Which of these 14 films with (0001) faces reaches a work function of 3.112 eV (within 0.070 eV)? We check one candidate after another with PBE calculations in VASP. We start from the mean nearest-neighbour distance of the candidates, which earlier calculations have already provided.

\begin{tabular}{lrrr}
\hline
candidate & crystal structure & film & mean nearest-neighbour distance (Å) \\
\hline
GaMoSi(0001) & P3\_212 & 13.2 Å & 2.58 \\
RhRu(0001) & – & 9 Å, Rh at the surface & 2.63 \\
Mg3Au(0001) & P-3c1 & 4.3 Å & 2.75 \\
Mn3Sn(0001) & P6\_3/mmc & 4.3 Å & 2.66 \\
In(0001) & – & 14 Å, In at the surface & 3.36 \\
Ga3Ni2(0001) & P-3m1 & 9.9 Å & 2.45 \\
La(0001) & hcp & 15.2 Å & 3.69 \\
CrSn2(0001) & – & 7 Å, Cr at the surface & 2.86 \\
Hf3Sb(0001) & P6\_3/mmc & 5.2 Å & 3.00 \\
Co5Rh2(0001) & – & 14 Å, Rh at the surface & 2.48 \\
ScAu3(0001) & P6\_3/mmc & 12.0 Å & 2.88 \\
PdRu(0001) & – & 9 Å, Pd at the surface & 2.64 \\
Ti(0001) & hcp & 20.9 Å & 2.81 \\
Zn(0001) & hcp & 14.8 Å & 2.66 \\
\hline
\end{tabular}

Among films with (0001) faces, a larger mean nearest-neighbour distance has mostly gone together with a smaller work function in earlier results, which helps guide the choice here.

1. First up is GaMoSi(0001), with a work function of 4.114 eV.
2. That is too high. The next candidate, In(0001), has a larger mean nearest-neighbour distance (3.36 Å) and gives 3.861 eV.
3. Too high, so the next candidate should have a larger mean nearest-neighbour distance. We take La(0001) (3.69 Å) and get 3.155 eV.

The result falls inside the tolerance, so this crystal is the one we were after.